The task is to find the biaxial strain in the (0001) plane at which the mean nearest-neighbour distance of ZrS2 (CdI2 type) reaches 2.5259 Å, within 0.0010 Å. This is answered by calculations with LDA in GPAW 26.7.0. A run may be performed at each of the settings -2.4, -1.6, -0.8 and 0 %, but at no other setting.

The search begins at 0 %, where the result is 2.5288 Å. The current value is too high. It is known that stretching a crystal usually moves its atoms apart, so the search continues with −1.6 %, which yields 2.5178 Å.

The runs at −1.6 % and 0 % lie on either side of the target. The next run, at −0.8 %, gives 2.5233 Å. Since −0.8 % and 0 % are adjacent settings whose results enclose the target of 2.5259 Å, and neither lies within the tolerance, no suitable setting exists. The best available is −0.8 %, giving 2.5233 Å. A linear estimate between the two results puts the target at about −0.42 %.